### What thickness of a film with (001) faces gives BaCl2 (Pnma) the ionisation energy we are after

The question was at which thickness of a film with (001) faces the ionisation energy of BaCl2 (Pnma) reaches 7.21 eV, to within 0.06 eV. I've tried to answer it with r2SCAN calculations in VASP 6.6.1. Bear in mind that the only settings available for runs are 4.7, 9.4, 14 and 18.7 Å.

The first run, at 18.7 Å, gave 6.91 eV. The opening run took the setting at one limit of the range and fell short. Every remaining candidate therefore lay on one side, and 14 Å came next, giving 6.97 eV. That was the right direction but not far enough. Continuing to 9.4 Å gave 7.18 eV. That falls within the tolerance, so no further runs were needed.

The table below gathers all of those runs, in the order they were made.

```
thickness (Å)	ionisation energy (eV)
18.7	6.91
14	6.97
9.4	7.18
```